We want to know the pressure for which the effective hole mass of RbK2BiCl6 (Fm-3m) comes to 0.71 mₑ within 0.02 mₑ. Calculations with PBEsol, carried out in VASP 6.6.1, will tell us. Keep in mind that runs are available only at 0, 1.5, 3 and 4.5 GPa, so the answer has to be one of these values.

We begin with a run at 0 GPa, which gives 1.03 mₑ. Since the first run already sat at an end of the range and came out too high, the search can only move the other way. 3 GPa gives 0.71 mₑ. This lies within the tolerance of the target, so the search ends here.